We search 11 crystals of space group I-42m for a volume per atom of 10.89 Å³, within 1.00 Å³, running PBE in VASP on a single candidate at each step. We already know the mean atomic mass of each candidate. The values follow.

```
candidate	mean atomic mass (u)
Ga3AlN4	36.52
MgCd3Te4	108.99
NaBI4	90.23
Al3BAs4	48.93
BP	20.89
YbCu2Te4	115.79
PtSeS4	67.05
Ga3BAs4	64.96
GaB3Sb4	73.65
Ca4SiSe2	49.48
In3BAs4	81.87
```

The search draws on earlier results for crystals of space group I-42m, which show that a higher mean atomic mass mostly comes with a larger volume per atom.

For the first candidate, MgCd3Te4, the calculation yields a volume per atom of 35.78 Å³.

This is too high, so the next candidate has a lower mean atomic mass: Ga3AlN4, at 36.52 u. It gives 11.48 Å³.

That identifies the crystal in question, which ends the search after two runs.